To find the strain along [100] under uniaxial stress that brings the density of ZrHfCoP (P2_1/m) to 9.098 g/cm³ (tolerance 0.006 g/cm³), we ran a series of PBE calculations in VASP 6.6.1. Only the settings -2.25, -1.5, -0.75 and 0 % are accessible in the present set of runs.

Starting from -2.25 %, we obtain 9.172 g/cm³.

At this stage the result was too high. It is known that stretching a crystal usually lowers its density, so -0.75 % was chosen next, giving 9.117 g/cm³.

Linear estimation from the last two results places the target near -0.23 %, so we ran 0 %, which yields 9.088 g/cm³.

Neither -0.75 % nor 0 %, which are neighbouring settings, gives a result within the tolerance, although the target of 9.098 g/cm³ lies between their values. The closest result is that of 0 %, namely 9.088 g/cm³. A linear estimate between the two points gives about -0.26 %.